### Finding a crystal with a given ionisation energy among films that contain cadmium

Which of 13 films that contain cadmium has an ionisation energy of 7.25 eV, to within 0.07 eV? Calculations with PBE0@PBE in GPAW, one candidate at a time, answer this. Before these calculations, all structures had been relaxed using PBE.

Earlier calculations give the following band gaps for the candidates.

| candidate | crystal structure | film | band gap (eV) |
|---|---|---|---|
| ZnCdSe2(11-20) | P3m1 | 8.4 Å | 3.2 |
| CdTe(110) | zinc blende | 11.7 Å | 2.6 |
| CdSe2(001) | Pa-3 | 6.7 Å | 2.2 |
| CdS(11-20) | wurtzite | 4.2 Å | 4.0 |
| Zn2CdO3(010) | Imm2 | 20.4 Å | 2.3 |
| MgCd2O3(10-10) | P-3m1 | 5.6 Å | 2.6 |
| CaCdF4(100) | Pmmn | 3.9 Å | 7.0 |
| ZnCdSeS(11-20) | P3m1 | 4.1 Å | 4.2 |
| ZnCdTe2(11-20) | R3m | 6.8 Å | 3.0 |
| MgZnCd2Te4(010) | Cm | 4.6 Å | 3.6 |
| ZnCd3Te2Se2(11-20) | P3m1 | 11.1 Å | 2.6 |
| ZnCd2SeS2(11-20) | P3m1 | 6.2 Å | 3.4 |
| Cd4SeS3(010) | Cm | 8.5 Å | 3.3 |

Earlier results for films that contain cadmium show that those with a larger band gap mostly have a higher ionisation energy, which guides the choice. Starting with CdSe2(001), the result is 5.95 eV. Too low, then, so we look for a larger band gap and pick MgZnCd2Te4(010) (3.6 eV). The result is 6.41 eV. The result is too low. Choosing a larger band gap, we take ZnCdSeS(11-20), whose band gap is 4.2 eV, and get 7.24 eV. This is the crystal we were looking for, so the search ends here.